This section finds the share of Al replaced by In that gives AlP (zinc blende) a mean nearest-neighbour distance of 2.450 Å, within 0.010 Å. All runs used SevenNet-0 as implemented in SevenNet. Only 0, 25, 50, 75 and 100 % are available as settings for the runs.

The first run, at 25 %, gives 2.415 Å. This is too low. To find the direction, we made a second run at 0 %, which gives 2.383 Å.

From a straight line through the last two results, the target lies at about 52 %. At 50 %, the closest setting, the value is 2.444 Å. The result is close enough to 2.450 Å, so no further runs were needed.